**Tuning Mg3Zn5Se4S4 (Pm) to a set uniaxial stress through the strain along [010] under uniaxial stress**

The uniaxial stress of Mg3Zn5Se4S4 (Pm) depends on the strain along [010] under uniaxial stress. Which strain along [010] under uniaxial stress gives 0.516 GPa, within 0.100 GPa? MACE-MPA-0 calculations in MACE are used to find out. Runs are available only at -1.5, -0.75, +0.75 and +1.5 %.

At +1.5 %, the first run gives 0.946 GPa. So far the value is too high. The search moves to -0.75 % because more stretching needs more tensile stress. Result: -0.498 GPa.

A linear estimate from the last two runs puts the target at about +0.83 %. The next run is at +0.75 %, the nearest setting. Result: 0.483 GPa. That is close enough to 0.516 GPa. Search done after three runs.